**Search over share of P replaced by As for a target ionisation energy in SiP (single layer)**

This section describes a search for the share of P replaced by As that brings the ionisation energy of SiP (single layer) to 5.599 eV, within a tolerance of 0.020 eV. All runs used PBEsol in GPAW 26.7.0. The setting can take only the values 0, 33.3, 66.7 and 100 %, and no other values were available for the calculations.

At 100 %, the first calculation yields 5.341 eV.

Because the first run was made at an extreme setting and its value came out too low, the search can move in one direction only. With 33.3 %, the result is 5.585 eV. This value is close enough to the target of 5.599 eV, and no further runs are needed.